Finding the biaxial strain in the (110) plane that gives Ir (fcc) a chosen strain normal to the plane

The task is to find the biaxial strain in the (110) plane at which Ir (fcc) has a strain normal to the plane of 0.92 %, to within 0.20 %. The calculations use MS2 in VASP. Only the following settings are available for runs: -3, -1.5, +1.5 and +3 %.

The first run, at +1.5 %, gives -0.79 %. Here a crystal that is stretched in a plane usually gets thinner across it. With the value so far too low, that places the next run at -1.5 %, and the result there is 0.93 %. We have reached the target of 0.92 % within the tolerance, which ends the search. An interpolation between the runs places the exact value of 0.92 % at about -1.48 %.